PBEsol+D3(BJ) calculations in GPAW 26.7.0, one candidate at a time, seek a minimum optical phonon frequency of 246 cm⁻¹ (within 6 cm⁻¹) among 8 crystals that contain nitrogen. Earlier calculations give the following values of volume per atom for the candidates:

```
candidate  structure  volume per atom (Å³)
GaIn3N4        P-43m                  14.2
BN          wurtzite                   5.8
GaAl3N4        P-4m2                  10.7
KLiSnN2        P-4m2                  16.4
InN         wurtzite                  15.1
GaN         wurtzite                  11.7
GaAl3N4        P-43m                  10.7
Li3N        P6_3/mmc                   8.1
```

For crystals that contain nitrogen, earlier results link a larger volume per atom mostly to a lower minimum optical phonon frequency. The search uses this to choose candidates. The search starts with GaAl3N4 (P-4m2), whose minimum optical phonon frequency comes out as 180 cm⁻¹. Too low. Next is Li3N, whose volume per atom is smaller at 8.1 Å³, giving 247 cm⁻¹. This crystal meets the target 246 cm⁻¹ within the tolerance and ends the search after two runs.